The aim is to find the strain along [010] under uniaxial stress at which the volume per atom of LuYTa2O8 (C2) reaches 12.251 Å³, within 0.010 Å³. This is determined by calculations with r2SCAN in VASP 6.6.1. The set of admissible settings is restricted to 0, +1, +2 and +3 %.

The first run, at +1 %, gives 12.178 Å³. At this stage the result is too low. It is known that stretching a crystal usually gives it more volume. The search therefore moves to +3 %, where the calculated value is 12.324 Å³. A linear estimate based on the last two results places the target near +2.0 %. The run is made at the closest available setting, +2 %, and yields 12.251 Å³. This value agrees with the target of 12.251 Å³ within the tolerance, so no further run is required.